To find the strain along [110] under uniaxial stress at which Co2NiSi6 (I4/mmm) had a transverse strain of 0.41 %, within 0.08 %, a series of PBE calculations was run in the unnamed plane-wave code. The calculations were restricted to the settings -2, -1, +1 and +2 %, and no other values were accessible.

Starting at +2 %, the first result was -0.74 %.

The value so far was too low. Since a crystal that is stretched in one direction usually shrinks across it, the next run used -1 %, which gave 0.38 %. Since this fell within the tolerance, the search stopped after two runs.